At which pressure does Li2TaNbO6 (P4/m) have a mean nearest-neighbour distance of 2.0349 Å, within 0.0010 Å? Calculations with PBE in SIESTA 5.4.2 provide the answer. We cannot choose the setting freely, because runs are possible only at 0, 2, 4, 6 and 8 GPa.

Our first run is at 2 GPa. It gives 2.0556 Å. Our current result is too high. We know from physics that pressure usually brings the atoms closer together. This points to 4 GPa as the next setting, and the calculation gives 2.0483 Å. From a straight line through the two latest points, the target should lie near 7.7 GPa. The closest setting available, 8 GPa, yields 2.0347 Å. The search ends here after three runs. At 8 GPa the value is 2.0347 Å, which meets the target.